Our task is to find the biaxial strain in the (0001) plane for which the band gap of ZnSiN2 (P3m1) comes to 0.723 eV, allowing a deviation of 0.010 eV. The calculations are done with PBE in FLEUR. The structures themselves come from an earlier relaxation with PBEsol, not from the method used for the properties. Only a fixed set of settings is available for the runs, namely -0.75, 0, +0.75 and +1.5 %.

To start, we try 0 %, which gives 0.782 eV. We are above the target. To learn which way to go, we need a second run, and at +1.5 % it gives 0.646 eV.

The last two runs define a straight line, and it meets the target at about +0.65 %. Since +0.75 % is the nearest setting we can use, we run there and find 0.717 eV. This result meets the target within the tolerance, so we stopped the search at this point.

For reference, all of these runs are collected in the following table, in the order they were carried out.

| strain (%) | band gap (eV) |
|---|---|
| 0 | 0.782 |
| 1.5 | 0.646 |
| 0.75 | 0.717 |